Task: find the biaxial strain in the (001) plane at which the band gap of NaHO (P2_1/m) reaches 3.134 eV within 0.006 eV, using PBE+D4 calculations in the unnamed plane-wave code. Before these calculations, the structures were relaxed using PBEsol. The calculations can be run at -2, -1, 0, +1 and +2 % and at no other setting.

A first run at +2 % yields 3.070 eV.

Since the first run, at an end setting, already gave a value that is too low, only one side is left. Next: 0 %, giving 3.136 eV. This is within the tolerance of the target, so the search ends.